The band gap of crystals of space group Pnma: a screening for a specified value

This search aims to identify, among 14 crystals of space group Pnma, one whose band gap equals 4.8 eV within 0.2 eV. The band gap of each candidate is computed individually with r2SCAN in VASP. The following table gives, for each candidate, the formation energy taken from earlier calculations.

```
candidate  formation energy (eV/atom)
SrHfO3                          -3.75
BaCl2                           -2.93
BiSeCl                          -0.76
Ca3GeS                          -1.33
InPd2                           -0.56
Ba2CdSe3                        -1.86
BaO2                            -2.12
BiSeBr                          -0.69
TlAgTe                          -0.26
Fe3B                            -0.16
GaSnBO4                         -2.12
TlPbCl3                         -1.31
PbF2                            -2.58
IrGe                            -0.35
```

For crystals of space group Pnma, the band gap is mostly smaller where the formation energy is higher, according to earlier results. This relation informs the selection.

For TlAgTe, the first candidate, the result is 0.9 eV. Because the result lies below the target, the choice falls on a crystal with a lower formation energy, namely PbF2 (-2.58 eV/atom). The calculated value is 4.7 eV. This satisfies the tolerance, so the crystal is the one sought. The search required two runs in total.